Which thickness of a film with (0001) faces gives Co (hcp) a density of states near the Fermi level of 0.857 states/eV per atom, within 0.001 states/eV per atom? Runs with PBEsol in the unnamed plane-wave code are used to find it. Runs are available only at 6, 9.9, 13.9 and 17.9 Å.

Starting at 9.9 Å, the calculation gives 0.951 states/eV per atom. The result is too high. To learn the direction, a second run is made at 13.9 Å. It gives 0.859 states/eV per atom. The result is closer but not yet there. A run further on, at 17.9 Å, gives 0.857 states/eV per atom. This is within the tolerance of the target, so the search stops.